I wanted to find the strain along [001] under uniaxial stress at which the band gap of BAs (zinc blende) reaches 1.63 eV, within 0.01 eV, using G0W0@PBE calculations in VASP. The geometries come from a prior relaxation with PBEsol. Only the settings 0, +0.8, +1.6 and +2.4 % are open to me for calculations.

The first run, at 0 %, gave 1.77 eV.

Because the first result was too high at the extreme setting, only one side of the range is left to search. I took +1.6 % next and obtained 1.63 eV.

The result lies within the tolerance of the target, so no further runs are needed.